A search of crystals that contain vanadium for a given mean nearest-neighbour distance

Target: a mean nearest-neighbour distance of 2.711 Å, within 0.030 Å, among 11 crystals that contain vanadium. Method: PET-OMat-S in UPET 0.3.1, one candidate per run. As a guide, the mean atomic mass of each candidate, already known, is listed in the following table.

| candidate | structure | mean atomic mass (u) |
|---|---|---|
| ScVB2 | P2_1/m | 29.4 |
| VPt4 | I4/m | 166.3 |
| VCo2Ir2Ge | P-6m2 | 104.3 |
| Nb4VN5 | C2/m | 49.3 |
| Sc7V | P-6m2 | 45.7 |
| TiV2RuO6 | R3 | 34.7 |
| VBO3 | R-3c | 21.9 |
| V3As | Pm-3n | 56.9 |
| NbVCrN3 | P-6 | 39.6 |
| VW2Si5Ge | I4mm | 70.2 |
| VMoP2 | P3m1 | 52.2 |

The choice of candidates is guided by a trend seen in earlier results for crystals that contain vanadium: where the mean atomic mass is higher, the mean nearest-neighbour distance is mostly larger as well.

The first candidate is VCo2Ir2Ge, with a mean nearest-neighbour distance of 2.457 Å.

The value is too low, so the search turns to a higher mean atomic mass: VPt4, at 166.3 u, gives 2.730 Å.

The deviation is within the tolerance. The crystal sought has therefore been found after two runs.